Search among crystals of space group Imm2 for a target formation energy

The formation energy of 9 crystals of space group Imm2 is calculated one by one with MACE-MPA-0 in MACE until one comes to -1.52 eV/atom within 0.05 eV/atom. Earlier calculations provide the volume per atom for all candidates, as shown here.

| candidate | volume per atom (Å³) |
|---|---|
| TaNbWC3 | 11.06 |
| Hf3MoN2 | 14.78 |
| CdPb2TeSe2 | 29.83 |
| ZrHfNbN3 | 11.67 |
| In5P3N2 | 21.74 |
| Ti3MoN2 | 12.55 |
| LaYAl2O6 | 10.84 |
| Zr3MoN2 | 15.27 |
| GaIn2P3 | 24.74 |

The candidates are crystals of space group Imm2. Earlier results for crystals of space group Imm2 indicate that a larger volume per atom mostly comes with a higher formation energy, and this guides which candidate is tried.

1. First candidate: Hf3MoN2, giving -1.07 eV/atom.
2. This is too high, so a crystal with a smaller volume per atom is next: ZrHfNbN3, with 11.67 Å³. It gives -1.52 eV/atom.

The search stops here, since this crystal meets the target. Total: two runs.